The following runs, performed with PBEsol in VASP 6.6.1, seek the biaxial strain in the (001) plane that brings the minimum optical phonon frequency of ScAlGaN3 (I4mm) to 160.8 cm⁻¹, with a tolerance of 1.0 cm⁻¹. Calculations are available only at the following settings: -3, -2, -1 and 0 %.

Starting at 0 %, the value obtained is 137.0 cm⁻¹.

At the extreme setting used first, the value was too low. This leaves only the settings on one side to be tried. The run at −2 % gives 160.8 cm⁻¹.

The deviation from the target is within the tolerance, and the search stops here.